## Search over biaxial strain in the (010) plane for the target volume per atom of AlAgO2 (Pna2_1)

This entry tracks a search for the biaxial strain in the (010) plane that brings the volume per atom of AlAgO2 (Pna2_1) to 12.39 Å³, within 0.02 Å³, using WC calculations in SIESTA. Bear in mind that we can only look at -2.4, -1.2, 0, +1.2 and +2.4 %, since those are the settings for which runs can be done here.

Starting from 0 %, the first result is 12.64 Å³. The value so far is too high. Since stretching a crystal usually gives it more volume, the next setting to try is -1.2 %, which gives 12.52 Å³. A straight-line estimate through the last two runs lands at about -2.5 %. Since -2.4 % is the nearest available setting, that was run next, giving 12.40 Å³. That is close enough to the target of 12.39 Å³, and the search ends.